**NbRuW2O8 (Cmmm): matching a target lattice parameter b by adjusting the pressure**

The question here is at which pressure the lattice parameter b of NbRuW2O8 (Cmmm) reaches 6.934 Å, within 0.004 Å. We answer it with PBE calculations in SIESTA 5.4.2. Runs can be done at 0, 3, 6, 9 and 12 GPa, but not at any setting in between or beyond.

At 0 GPa, the first result is 6.956 Å. So far the value is too high. Since pressure usually shortens the lattice parameters, the next setting to try is 6 GPa, which gives 6.909 Å.

From a straight line through the two latest results, the target should be reached at about 2.8 GPa. Running at 3 GPa, the nearest option, gives 6.931 Å. This result is close enough, so no further runs are needed.